To find which of 12 crystals that contain iron came to a density of 11.607 g/cm³, within 0.200 g/cm³, candidates were calculated singly in the unnamed code with PBE.

Below, the already known mean atomic mass is listed for every candidate.

| candidate | mean atomic mass (u) |
|---|---|
| MnFe6Co (P4/mmm) | 56.12 |
| MnFe3 (Cmmm) | 55.62 |
| Fe3Pt (Cu3Au type) | 90.65 |
| FeCo (Cmmm) | 57.39 |
| Fe3NiPt (P2/m) | 84.26 |
| FeRuBi2O6 (R3) | 67.09 |
| Fe3Ni3P4Cl4 (Imm2) | 43.52 |
| Fe2CoNi (Amm2) | 57.33 |
| FeNi (CsCl type) | 57.27 |
| MnFeNi6 (Fm-3m) | 57.87 |
| ZrFe3Mo3Si6 (Cmm2) | 55.01 |
| FeNi2Mo2 (C2/m) | 73.03 |

In earlier results for crystals that contain iron, those with a higher mean atomic mass tended to have a higher density. Candidates were chosen with this in mind.

FeRuBi2O6 was calculated first. Its density was 8.683 g/cm³.

Since the value fell short of the target, the next candidate was Fe3Pt, with a higher mean atomic mass of 90.65 u. Its result was 11.561 g/cm³.

This was the crystal sought, and the search ended after two runs.